At which biaxial strain in the (0001) plane would the mean nearest-neighbour distance of Ti8Al4CN3 (P-3m1) come to 2.269 Å, within 0.001 Å? This was determined by CHGNet 0.3.0 calculations in the chgnet package. Calculations could be carried out only at -2, -1, 0, +1 and +2 %.

The first run, at 0 %, gave 2.278 Å. The current value was too high, and stretching a crystal usually moves its atoms apart. Accordingly, -1 % was chosen as the next setting. Its run gave 2.273 Å. The last two runs, joined by a straight line, pointed to about -1.8 %. At -2 %, the closest available setting, the result was 2.269 Å. This met the tolerance, and no further runs were needed. In total, three runs were made.